Locating the strain along [0001] under uniaxial stress that yields a desired volume per atom for MgSi2 (R-3m)

At which strain along [0001] under uniaxial stress does the volume per atom of MgSi2 (R-3m) reach 19.22 Å³, within 0.02 Å³? We answer this with PBEsol calculations in GPAW. The accessible settings are restricted to -0.8, 0, +0.8 and +1.6 %.

A first calculation at 0 % returns 19.00 Å³.

+0.8 % is chosen next because the value is too low and stretching a crystal usually gives it more volume. This run gives 19.11 Å³.

From a straight line through the last two runs, the target lies near +1.60 %. Running at the nearest setting, +1.6 %, yields 19.21 Å³.

The search is complete after three runs, since this value matches the target within the tolerance.